Finding the biaxial strain in its plane that gives In2BrCl (single layer) the wanted effective hole mass

Using PBE in GPAW with local orbitals, I search for the biaxial strain in its plane at which the effective hole mass of In2BrCl (single layer) equals 0.642 mₑ, within 0.005 mₑ. Before these calculations, I relaxed the crystal structures with r2SCAN. For this question, I am limited to 0, +1, +2 and +3 %.

The first run, at 0 %, gives 0.694 mₑ.

Since I began at an extreme setting and the value was too high, every remaining candidate lies on one side of it. I therefore move to +1 % and obtain 0.641 mₑ. With this I have reached 0.642 mₑ within the tolerance, after two runs in all.